To find a crystal with a transverse speed of sound of 3.38 km/s within 0.06 km/s among 11 crystals of space group Fm-3m, candidates are calculated one after another with PET-MAD-S 1.6 in UPET. Earlier calculations give the volume per atom of each candidate, listed in the table below.

| candidate | volume per atom (Å³) |
|---|---|
| Nb3Mo | 17.467 |
| Cs2WCl6 | 29.808 |
| NbW3 | 16.440 |
| Cs2SnPbCl6 | 35.488 |
| Cs2NaScCl6 | 28.888 |
| K2SnI6 | 42.594 |
| Cs2CdPbI6 | 46.381 |
| Ba2SrSO6 | 13.619 |
| Ba2ZnWS6 | 22.668 |
| Li3In | 18.341 |
| Au7Sn | 18.411 |

For crystals of space group Fm-3m, earlier results link a larger volume per atom with a lower transverse speed of sound in most cases, which indicates where to look next. K2SnI6 comes first and gives 1.08 km/s. Since the result falls short of the target, the next choice is NbW3, whose volume per atom of 16.440 Å³ is smaller. It yields 2.49 km/s. This is too low, so a crystal with a smaller volume per atom is next: Ba2SrSO6, with 13.619 Å³. It gives 3.42 km/s. This is the crystal sought, and the search ends.